For MgGeO3 (Pnma), the strain along [001] under uniaxial stress is varied until the minimum direct gap comes within 0.02 eV of 4.44 eV, with each setting calculated in VASP at the mBJ level. These calculations were performed on structures that had already been relaxed at the PBEsol level. Runs are restricted to the settings -3, -1.5, 0, +1.5 and +3 %.

At 0 %, a value of 4.67 eV is obtained in the first run. Because a single run gives no indication of how the setting should be changed to lower the value, a second run is performed at -1.5 %. The result is 4.77 eV. The last two runs are joined by a straight line, which meets the target at roughly +3.5 %. A run at +3 %, the nearest available setting, yields 4.44 eV. The target is thereby met within the tolerance, so no further runs are made.